### Finding the right strain along [010] under uniaxial stress for a target band gap in HfTi3O8 (C2/m)

Using PBEsol in VASP, I looked for the strain along [010] under uniaxial stress at which the band gap of HfTi3O8 (C2/m) equals 2.00 eV to within 0.01 eV. The settings available to me were limited to -3, -1.5, 0, +1.5 and +3 %.

I started at 0 % and got 1.94 eV.

That is too low, and one run does not tell me which way to go, so I tried -3 % next. It gives 2.00 eV. This is within the tolerance, so the search is over.